### Ba2N (R-3m): mean nearest-neighbour distance controlled by thickness of a film with (11-20) faces

At which thickness of a film with (11-20) faces does Ba2N (R-3m) attain a mean nearest-neighbour distance of 2.5192 Å, to within 0.0030 Å? This was determined from MACE-MPA-0 calculations performed with MACE. Calculations are available only at the following settings: 5.9, 7.8, 9.8 and 11.8 Å.

An initial calculation at 11.8 Å yields 2.5725 Å.

Since the initial calculation was performed at the extreme setting and already exceeded the target, the search could continue in one direction only. The setting 7.8 Å was examined next and yielded 2.5412 Å.

The value approached the target but did not reach it. A run further along, at 5.9 Å, gives 2.5175 Å.

With the target of 2.5192 Å reproduced within the tolerance, the search is complete.

The complete set of runs is given in the following table, ordered as they were performed.

<table>
<tr><th>thickness (Å)</th><th>mean nearest-neighbour distance (Å)</th></tr>
<tr><td>11.8</td><td>2.5725</td></tr>
<tr><td>7.8</td><td>2.5412</td></tr>
<tr><td>5.9</td><td>2.5175</td></tr>
</table>